The aim was to find which of 11 films with (11-20) faces has an ionisation energy of 5.582 eV, within 0.080 eV. Candidates were calculated one after another using HSE06 in VASP 6.6.1. The calculations used structures that had previously been relaxed with PBE.

Earlier calculations provide the band gap for every candidate. These values are given in the following table.

| candidate | crystal structure | film | band gap (eV) |
|---|---|---|---|
| TiSiC2(11-20) | P3m1 | 4.8 Å | 0.5 |
| Si3SnC4(11-20) | P3m1 | 8.1 Å | 0.9 |
| Cu3AuSO(11-20) | R3m | 6.6 Å | 2.2 |
| Li2Zn2AsP(11-20) | R3m | 4.1 Å | 2.3 |
| Li2Ga2TeSe3(11-20) | – | 8 Å, Te at the surface | 2.1 |
| ZnBe3Te2S2(11-20) | R3m | 5.8 Å | 2.4 |
| AlInP2(11-20) | R3m | 16.2 Å | 1.9 |
| GaInAs2(11-20) | P3m1 | 8.4 Å | 1.7 |
| AlGa2N3(11-20) | P3m1 | 8.0 Å | 2.8 |
| Cd3SeS2(11-20) | P3m1 | 4.3 Å | 3.0 |
| LuY2Ni3Sb3(11-20) | P3m1 | 9.0 Å | 0.5 |

Among films with (11-20) faces, a larger band gap mostly goes with a higher ionisation energy, according to earlier results. We use this to guide the search.

1. For the first candidate, Cu3AuSO(11-20), the ionisation energy came out as 5.978 eV.
2. Since the value was above the target, we chose a crystal with a smaller band gap. The choice was AlInP2(11-20), at 1.9 eV, which gave 5.799 eV.
3. A linear estimate from the last two results places the target near a band gap of 1.5 eV. The closest remaining candidate is GaInAs2(11-20) (1.7 eV), which gave 5.497 eV.

The search ended without a match. Given the results so far and the rule that guided the search, the wanted crystal should have a band gap between 1.7 eV and 1.9 eV. None of the untried candidates falls within this interval. The closest result was that of GaInAs2(11-20), at 5.497 eV.